Finding the pressure that gives PbSe (rock salt) the wanted minimum direct gap

The goal is a minimum direct gap of 0.23 eV, within 0.02 eV, for PbSe (rock salt). The setting to adjust is the pressure, and each run uses r2SCAN+rVV10 in VASP. Runs can only be set up at the following settings: 0, 2, 4 and 6 GPa.

The search begins at 2 GPa, which gives 0.46 eV.

Next, to find out which way to move from a value that is too high, we run at 4 GPa: 0.35 eV.

A straight line through the last two runs reaches the target at about 6.2 GPa. The nearest available setting is 6 GPa, which gives 0.23 eV.

This result lies within the tolerance, and the search ends here.